Take 17 crystals of space group P3m1. We look for a maximum zone-centre phonon frequency without LO shift of 496.85 cm⁻¹, with a tolerance of 10.00 cm⁻¹. We calculate one crystal after another with r2SCAN in GPAW.

We start from what earlier calculations give us. That is the bulk modulus of every candidate, listed below.

```
candidate   bulk modulus (GPa)
Al2BiAs                   57.1
ZnCdSe2                   56.4
Si3Ge                     90.7
SrAlGeH                   54.0
Zn3HgSeS3                 68.1
ZnCdHgS3                  63.5
Cd3TeSeS                  49.7
Zn2HgTe2S                 49.7
GaInAs2                   63.6
In2AsP                    63.6
HgCdTe2                   40.2
Zn2Hg2SeS3                61.4
Si3Sn                     76.4
ZnCdHgTe3                 42.5
Mg3HgSe2S2                53.9
Si5Sn                     82.3
ZnCdHgSe3                 53.8
```

Earlier results give us a hint for crystals of space group P3m1. Those with a higher bulk modulus mostly have a higher maximum zone-centre phonon frequency without LO shift as well. We let this guide the choice.

The first candidate is Mg3HgSe2S2. Its maximum zone-centre phonon frequency without LO shift comes out at 365.62 cm⁻¹.

Too low. We move to Zn2Hg2SeS3, whose bulk modulus is higher at 61.4 GPa. That gives 328.10 cm⁻¹.

The result for Zn2Hg2SeS3 moved away from the target. That goes against the rule of thumb. So the bulk modulus is not all that matters. We fell short. So we pick Zn3HgSeS3, which has a higher bulk modulus of 68.1 GPa. The result is 335.53 cm⁻¹.

That is too low. So we want a crystal whose bulk modulus is higher. We take Si3Sn, with a bulk modulus of 76.4 GPa. It gives 469.35 cm⁻¹.

Fit a line through the two latest results. It suggests a bulk modulus of roughly 78.1 GPa. Among the rest, Si5Sn is closest with 82.3 GPa. That gives 493.54 cm⁻¹.

This is close enough to 496.85 cm⁻¹. So this crystal is the one we wanted.